Screening crystals of space group C2/m for a set net spin moment per atom

Among 11 crystals of space group C2/m, we are looking for one whose net spin moment per atom is 1.505 μB, to within 0.060 μB. Each candidate is calculated in turn with PBEsol in GPAW.

The table below gives the density of states near the Fermi level for each candidate, taken from earlier calculations.

```
candidate	DOS within 0.2 eV of the Fermi level (states/eV per atom)
ScFe2BiO6	0.545
MnFe6	1.042
HfRuSn2O6	0.395
CrAl8Mo	0.413
FeNi4	1.198
HfRuPb2O6	0.304
ZrVCo4Si4	0.593
Co3Ni2	0.965
Co6Pd	1.041
Ni4Pt	1.551
Co5Rh	1.280
```

Earlier results show that, for crystals of space group C2/m, the net spin moment per atom is mostly larger where the density of states near the Fermi level is higher. This is the rule we use to pick candidates. Starting with CrAl8Mo, we find a net spin moment per atom of 0.066 μB. Too low. The next candidate should have a higher density of states near the Fermi level, so we pick Co5Rh, with 1.280 states/eV per atom, and get 1.469 μB. With that, this crystal meets the target of 1.505 μB, and no further candidates need checking.